Calculations with MS0 in VASP were used to find the strain along [110] under uniaxial stress that brings the transverse strain of BeO (P4_2/mnm) to 0.39 % within 0.04 %. Within this data set, the setting takes the values -2, -1, +1 and +2 % only.

The search starts at +1 %, with a result of -0.18 %.

It is known that a crystal that is stretched in one direction usually shrinks across it. As the value so far is too low, the next run used -1 % and yielded 0.19 %.

A straight line through the last two runs reaches the target at about -2.1 %. The nearest available setting is -2 %, which gives 0.39 %.

This meets the target within the tolerance, so the search terminates.